Selecting from crystals of the ReO3 type by lattice parameter a

Which of 8 crystals of the ReO3 type has a lattice parameter a of 4.870 Å, within 0.040 Å? We calculate the lattice parameter a for one candidate at a time, with PBE in VASP 6.6.1. For all candidates the mean atomic mass is known in advance. Here it is:

| candidate | mean atomic mass (u) |
|---|---|
| GaO3 | 29.4 |
| ZrBr3 | 82.7 |
| B3As | 26.8 |
| Sc3Ir | 81.8 |
| Bi3O | 160.7 |
| SnO3 | 41.7 |
| Ga3B | 55.0 |
| Er3H | 125.7 |

The choice follows a trend from earlier results for crystals of the ReO3 type: a higher mean atomic mass mostly comes with a larger lattice parameter a.

We start with B3As. The result is 4.175 Å. Below the target. Next comes Sc3Ir, with a higher mean atomic mass of 81.8 u. It gives 5.108 Å. We draw a straight line through the last two points. It predicts the target near a mean atomic mass of 67.8 u. The closest remaining candidate is Ga3B (55.0 u). Its result is 4.319 Å. The search ends here without a match. The results so far and the search rule place the wanted mean atomic mass between 55.0 u and 81.8 u. No untried candidate falls in that range. The closest result is that of Sc3Ir, with 5.108 Å.